Among 8 elemental crystals, a crystal with a density of states near the Fermi level of 0.597 states/eV per atom, within 0.020 states/eV per atom, was sought. The density of states near the Fermi level was calculated for one candidate at a time with HISS in the unnamed code.

Values of the volume per atom from earlier calculations are collected below for all candidates.

```
candidate  structure  volume per atom (Å³)
Rh            I4/mmm                  13.7
Nb               hcp                  18.4
Pt            I4/mmm                  15.1
Nb             Fd-3m                  18.5
Ir            I4/mmm                  14.3
Nb               bcc                  17.8
Ru               hcp                  13.0
Ti               hcp                  17.1
```

The choice of candidates relied on earlier results for elemental crystals, in which the density of states near the Fermi level is mostly higher where the volume per atom is larger.

For Rh, the first candidate, the calculated density of states near the Fermi level is 0.712 states/eV per atom. This is above the target, so a crystal with a smaller volume per atom was chosen next: Ru, whose volume per atom is 13.0 Å³. It gives 0.604 states/eV per atom. This crystal meets the criterion, and the search stops here.